The aim is to find, among 10 crystals that contain indium, one with a mean nearest-neighbour distance of 2.29 Å to within 0.03 Å. I compute the mean nearest-neighbour distance for one candidate at a time using PBEsol in SIESTA 5.4.2.

Below, the candidates are listed with their mean atomic mass, which is already known.

| candidate | mean atomic mass (u) |
|---|---|
| GaInCu2S4 (I-4) | 55.0 |
| Lu2MgIn (Heusler) | 122.3 |
| AlIn2BSb4 (Pm) | 94.3 |
| AlIn3N4 (R3m) | 53.4 |
| In3AsP2 (I-4m2) | 80.2 |
| InSbAsP (Pmm2) | 85.6 |
| AlInAsP (Pmm2) | 61.9 |
| InSnO4 (I-4m2) | 49.6 |
| Y4Sc2GaInN8 (Cm) | 46.4 |
| BeInAs (P6_3/mmc) | 66.3 |

In earlier results for crystals that contain indium, candidates with a higher mean atomic mass mostly showed a larger mean nearest-neighbour distance. I choose the next candidate accordingly.

The first candidate is Lu2MgIn, for which I obtain 3.14 Å. The result exceeds the target. I therefore choose GaInCu2S4, whose mean atomic mass is lower at 55.0 u, and obtain 2.31 Å. I therefore take this crystal as the one I was looking for, since its result meets the target within the tolerance. In total I made two runs.